# Finding a crystal with a set heat capacity at 300 K among crystals of two elements

Among 8 crystals of two elements, which reaches a heat capacity at 300 K of 24.31 J/(K·mol of atoms) to within 0.20 J/(K·mol of atoms)? VASP calculations with PBEsol, one candidate at a time, will tell. For every candidate, the mean nearest-neighbour distance is already available from previous calculations and is listed below.

| candidate | structure | mean nearest-neighbour distance (Å) |
|---|---|---|
| LiCu | P4/mmm | 2.5121 |
| ZrNi | Cmcm | 2.6176 |
| NiAs2 | Pa-3 | 2.3695 |
| TiO2 | I4_1/amd | 1.9299 |
| Hf2Au | I4/mmm | 2.9350 |
| PtSi | Pnma | 2.4224 |
| TaC | WC type | 2.2577 |
| Mg2Ge | P4/nmm | 2.7048 |

The mean nearest-neighbour distance serves as a guide here, since earlier results for crystals of two elements show that a larger mean nearest-neighbour distance mostly comes with a higher heat capacity at 300 K. Starting with NiAs2, the heat capacity at 300 K comes out at 23.52 J/(K·mol of atoms). The value falls short of the target, so the next candidate has a larger mean nearest-neighbour distance. PtSi, at 2.4224 Å, gives 23.05 J/(K·mol of atoms). The result for PtSi moved away from the target, against the rule of thumb, so the mean nearest-neighbour distance is not all that matters. Since that is too low, LiCu, with a larger mean nearest-neighbour distance of 2.5121 Å, is next. Result: 22.70 J/(K·mol of atoms). With LiCu the result moved the wrong way, which shows that the mean nearest-neighbour distance does not account for everything. Since that is too low, Mg2Ge, with a larger mean nearest-neighbour distance of 2.7048 Å, is next. Result: 24.43 J/(K·mol of atoms). This crystal is the one sought, and the search ends here.